### Search for a given minimum direct gap in crystals of space group R3m

Aim: among 13 crystals of space group R3m, find one with a minimum direct gap of 0.686 eV, within 0.060 eV. Candidates are calculated one by one with LDA in PySCF. Relaxation of the structures was done earlier with PBE+D3(BJ), not with the method used here.

Already known for all candidates is the mean atomic mass:

| candidate | mean atomic mass (u) |
|---|---|
| Sb2Te2Se | 115.5 |
| MoTeSe | 100.8 |
| WTeS | 114.5 |
| Bi2Sb2Te3Se3 | 128.1 |
| AlInCdS4 | 54.6 |
| Bi2Te2Se | 150.4 |
| WSe2 | 113.9 |
| InBiTeSe2 | 121.9 |
| ZnPbSe2 | 107.6 |
| Al2SeS | 41.2 |
| HgPbTeSe | 153.6 |
| Bi2Te2S | 141.0 |
| MoS2 | 53.4 |

Among crystals of space group R3m, those whose mean atomic mass is higher have mostly shown a smaller minimum direct gap in earlier results. The search uses this as a guide.

First candidate: Bi2Te2S, with a minimum direct gap of 0.421 eV.

To go up, the next choice is Bi2Sb2Te3Se3, whose mean atomic mass of 128.1 u is lower. It gives 0.183 eV.

Against the rule of thumb, Bi2Sb2Te3Se3 lands further from the target. The mean atomic mass alone does not decide the result, and the search continues. Since the result falls short of the target, the next candidate is chosen with a lower mean atomic mass. This is MoTeSe, with a mean atomic mass of 100.8 u, and its calculation yields 1.332 eV.

From the last two results, a straight line points to a mean atomic mass near 116.1 u. Sb2Te2Se is nearest among those left, with 115.5 u, and gives 0.197 eV.

A straight line through the last two results puts the target at a mean atomic mass of about 109.2 u. Of those left, ZnPbSe2 comes nearest (107.6 u) and gives 0.672 eV.

With this result the search has found its crystal, after five runs.